Searching among crystals of space group Immm that contain copper for a wanted Young's modulus

Using PET-OMat-S in UPET, we calculate the Young's modulus of one candidate at a time, looking among 10 crystals of space group Immm that contain copper for one that gives 163.4 GPa within 5.0 GPa.

From earlier calculations, we already know the formation energy of each candidate. They are listed here.

| candidate | formation energy (eV/atom) |
|---|---|
| Zn2Cu3 | -0.082 |
| Co2Cu3 | 0.160 |
| VCu2 | 0.118 |
| NiCuAu2Sn2 | -0.123 |
| Ni2Cu3 | 0.013 |
| NiCuAg2Sn2 | 0.012 |
| Cu3BrCl2 | -0.293 |
| In6Ni4CuAu | -0.152 |
| CuAgAu2Sn2 | -0.096 |
| CuAg3Sn2 | 0.039 |

When we look at earlier results for crystals of space group Immm that contain copper, a higher formation energy tends to go with a higher Young's modulus. That gives us a sensible way to choose.

We start with Zn2Cu3. The calculation gives 101.7 GPa. The result is below the target. Following the rule of thumb, we move to a higher formation energy and choose VCu2 (0.118 eV/atom), which gives 150.1 GPa. Since the value falls short, we look for a higher formation energy. Co2Cu3 has 0.160 eV/atom, and its result is 162.1 GPa. This crystal matches the target closely enough, and the search is complete.